Crystals of space group P-3m1: matching a target minimum direct gap

Target: a minimum direct gap of 4.800 eV, within 0.080 eV. The candidates are 9 crystals of space group P-3m1. Their minimum direct gap is calculated one by one with r2SCAN+rVV10 in VASP 6.6.1. The geometries were not relaxed in these runs. They had been relaxed with r2SCAN+D3(BJ) before.

For all candidates, the mean atomic mass is known in advance. The values follow.

```
candidate  mean atomic mass (u)
TiAs2O6F2                    30
HfSn4Se10                    96
TiN2O6F2                     19
TiSb2O6F2                    39
Sc2CdSnO6                    42
GeSnSe4                      85
TiP2O6F2                     22
Mg3H4O5                      13
W2SeS3                       90
```

Earlier results cover crystals of space group P-3m1. In them, a smaller minimum direct gap usually accompanies a higher mean atomic mass. That trend guides which candidate comes next.

First candidate: GeSnSe4. The calculation gives 0.676 eV. The result is below the target. So a crystal with a lower mean atomic mass comes next: Mg3H4O5, at 13 u. It yields 4.845 eV. Mg3H4O5 gives 4.845 eV. That meets the target of 4.800 eV. The search took two runs.